**Crystals of space group Pnma with a given density**

The search seeks, among 8 crystals of space group Pnma, one with a density of 5.48 g/cm³ to within 0.06 g/cm³, calculating each candidate in turn with rigid-ion Morse in LAMMPS 22 Jul 2025. The candidates, with their known mean atomic mass:

```
candidate  mean atomic mass (u)
GdScO3                     50.0
SrCaO2                     39.9
Ba2SnO4                    65.3
SrZrO3                     45.4
Ba2SiO4                    52.4
CaSnO3                     41.4
Li2O                       10.0
Ba2GeO4                    58.8
```

Candidates are selected according to a trend among crystals of space group Pnma: earlier results show that a higher mean atomic mass mostly goes with a higher density. Calculation begins with GdScO3, whose density is 6.54 g/cm³. To lower the result, SrCaO2, with a lower mean atomic mass of 39.9 u, is calculated next: 4.16 g/cm³. The last two results, joined by a straight line, point to a mean atomic mass near 45.5 u. Among those left, SrZrO3 at 45.4 u is closest, and it gives 5.37 g/cm³. The results so far and the search rule place the sought crystal at a mean atomic mass between 45.4 u and 50.0 u, but none of the remaining candidates falls in this range. The closest result, 5.37 g/cm³, was obtained for SrZrO3.